There are 14 films that contain tungsten to choose from. We want one with a density of states near the Fermi level of 0.72 states/eV per atom, give or take 0.02 states/eV per atom. We calculate one candidate at a time with LDA in GPAW 26.7.0. The table below lists the mean nearest-neighbour distance of each candidate. These values come from earlier calculations.

| candidate | crystal structure | film | mean nearest-neighbour distance (Å) |
|---|---|---|---|
| TiWSi4(110) | F222 | 6.0 Å | 2.431 |
| WSi2(110) | I4/mmm | 11.3 Å | 2.520 |
| WMo(100) | Cmmm | 10.9 Å | 2.640 |
| Nb2W7(001) | – | 14 Å, Nb at the surface | 2.704 |
| Nb2W2Mo(100) | C2/m | 19.4 Å | 2.643 |
| WMoC2S2(010) | Cm | 5.6 Å | 1.891 |
| W3Si4Ge2(010) | C2/m | 6.8 Å | 2.522 |
| WMoSi4(110) | P4/mmm | 6.8 Å | 2.526 |
| WN(11-20) | WC type | 4.3 Å | 2.072 |
| TaNbW2O8(010) | Cmmm | 3.5 Å | 1.940 |
| Ti2W7(001) | – | 14 Å, Ti at the surface | 2.685 |
| WMo2(010) | Cmmm | 19.8 Å | 2.663 |
| TiWC2(10-10) | R-3m | 4.4 Å | 1.975 |
| Nb2W3Mo2(100) | C2/m | 14.8 Å | 2.673 |

Among films that contain tungsten, a larger mean nearest-neighbour distance mostly goes with a higher density of states near the Fermi level. This is known from earlier results. It guided my choice. The first candidate is WMoC2S2(010). Its density of states near the Fermi level comes out as 0.47 states/eV per atom. That value is too low. We move to a larger mean nearest-neighbour distance and take WSi2(110), whose mean nearest-neighbour distance is 2.520 Å. The result is 0.47 states/eV per atom. The value is too low, so the next crystal needs a larger mean nearest-neighbour distance. We try Nb2W7(001) (2.704 Å) and get 0.92 states/eV per atom. We draw a straight line through the last two results. It meets the target at a mean nearest-neighbour distance of about 2.622 Å. The nearest remaining crystal is WMo(100) (2.640 Å). Its result is 0.88 states/eV per atom. That value is too high. We move to a smaller mean nearest-neighbour distance and take W3Si4Ge2(010), whose mean nearest-neighbour distance is 2.522 Å. The result is 0.71 states/eV per atom. It meets the target within the tolerance. The search needed five runs to find this crystal.